The target is a lattice parameter a of 5.8788 Å for AlGaIn6N8 (Pm), within 0.0070 Å. To find the pressure that gives it, runs with PET-MAD-S 1.6 in UPET were made. Only the following settings are available for the runs: 0, 3, 6, 9 and 12 GPa.

At 0 GPa, the first run gives 5.9592 Å. Because pressure usually shortens the lattice parameters, a value that is too high calls for a move toward 6 GPa. The run there gives 5.8822 Å. The target of 5.8788 Å is met within the tolerance, and no further runs are needed.